Searching crystals of space group P31m for a wanted band gap

Among 12 crystals of space group P31m, which one has a band gap close to 1.038 eV? We accept anything within 0.100 eV. Each run is a PBE calculation in CP2K. The atoms were not relaxed in these runs. That step had been done before, with PBEsol.

For each candidate, the mean atomic mass is already known. Here it is:

| candidate | mean atomic mass (u) |
|---|---|
| Al2Ga3InN6 | 38.5 |
| Cd3Hg3TeSe2S3 | 110.1 |
| Sc2AlGa3N6 | 34.2 |
| Sc6Al3GaB2N12 | 25.4 |
| Y2Ga3InN6 | 48.8 |
| Ga3InBi2N6 | 68.8 |
| Sc6Al3Ga2BN12 | 27.9 |
| Ga6AsN5 | 46.9 |
| Al3Ga2BN6 | 26.3 |
| ScAl2Ga3N6 | 32.7 |
| In6PN5 | 65.8 |
| Sc2Ga3InN6 | 41.5 |

Earlier results give us a hint for crystals of space group P31m. Those with a higher mean atomic mass mostly have a smaller band gap. We let this guide the choice.

We start with In6PN5. The result is 0.000 eV. We fell short. So we pick Ga6AsN5, which has a lower mean atomic mass of 46.9 u. The result is 1.010 eV. This meets 1.038 eV within the tolerance. So the search has found its crystal.